**Choice of the pressure for a prescribed effective electron mass of CaBr2 (rutile)**

For CaBr2 (rutile), the pressure required for an effective electron mass of 0.80 mₑ within 0.01 mₑ is located by successive PBE runs in SIESTA. Calculations are available only at the following settings: 0, 1, 2 and 3 GPa.

The first setting, 0 GPa, yields 0.85 mₑ. An extreme setting was tried first. Its result was too high, which leaves only the settings on one side of it. Of these, 2 GPa is run next and gives 0.77 mₑ. From a straight line through the last two runs, the target lies at about 1.2 GPa. The run at 1 GPa, the closest available setting, gives 0.80 mₑ. This meets the target of 0.80 mₑ within tolerance, and the search stops.